# Searching crystals that contain magnesium for a given longitudinal speed of sound

Target: a longitudinal speed of sound of 3.95 km/s, within 0.20 km/s. Candidates: 14 crystals that contain magnesium. Each is calculated in turn with PET-MAD-S 1.6 in UPET 0.3.1. The table lists the mean nearest-neighbour distance of each candidate, taken from earlier calculations.

```
candidate    structure  mean nearest-neighbour distance (Å)
MgCdHgS3          P3m1                                 2.50
MgHgSe2          P-6m2                                 2.62
MgO           wurtzite                                 1.97
MgZn4S5          I-4m2                                 2.35
Mg4Si3GeN8          P1                                 1.83
MgCdGe2P4          I-4                                 2.39
LuMg           WC type                                 3.32
MgZn3HgTe5         R3m                                 2.68
MgSiO3            R-3c                                 1.68
Mg2BeCd4Se7        R3m                                 2.53
YMg2            P6/mmm                                 3.13
CaMgInAgSe4        I-4                                 2.62
K3Mg2CdF9        P-3m1                                 2.17
MgSe          wurtzite                                 2.58
```

In earlier results for crystals that contain magnesium, mean nearest-neighbour distance and longitudinal speed of sound mostly move in opposite directions. A candidate with a larger mean nearest-neighbour distance is therefore expected to have a lower longitudinal speed of sound.

For CaMgInAgSe4, the first candidate, the longitudinal speed of sound comes out as 3.59 km/s.

The result falls short of the target, so a crystal with a smaller mean nearest-neighbour distance follows. MgCdHgS3, with 2.50 Å, gives 4.01 km/s.

This is the crystal that was looked for, so the search ends.